**Solution: a crystal among crystals that contain arsenic with a set maximum atomic spin moment**

Among 10 crystals that contain arsenic, we look for one with a maximum atomic spin moment within 0.080 μB of 0.925 μB. Calculations with PBE in VASP 6.6.1 are run for one candidate at a time. The geometry of each crystal was taken from a previous relaxation with PBEsol.

The table below lists the density of states near the Fermi level of every candidate, taken from earlier calculations.

| candidate | structure | DOS within 0.2 eV of the Fermi level (states/eV per atom) |
|---|---|---|
| CrAs | NiAs type | 0.58 |
| MnAs | NiAs type | 0.71 |
| VMnSbAs | P3m1 | 0.71 |
| CsSrFe4As4 | C2/m | 0.76 |
| Ba2Mn3As2O2 | I-4m2 | 0.37 |
| CsFe2As2 | I4/mmm | 0.79 |
| MnCrAsP | P3m1 | 0.78 |
| MnAs | Pnma | 0.56 |
| LaCrAsS | P4/nmm | 0.23 |
| KFe2As2 | I4/mmm | 0.81 |

Earlier results for crystals that contain arsenic show that those with a higher density of states near the Fermi level mostly have a smaller maximum atomic spin moment. This guides the choice.

First, MnAs (Pnma) is calculated. The result is 1.740 μB.

Too high. A higher density of states near the Fermi level should help, so the next candidate is MnAs (NiAs type), with a density of states near the Fermi level of 0.71 states/eV per atom. It gives 2.572 μB.

This runs against the rule of thumb: MnAs (NiAs type) takes us further from the target. Other factors besides the density of states near the Fermi level play a part, so the search goes on. To bring the value down, we pick a crystal whose density of states near the Fermi level is higher: KFe2As2, at 0.81 states/eV per atom. The result is 0.903 μB.

Its value matches the target of 0.925 μB within the tolerance, and the search stops after three runs.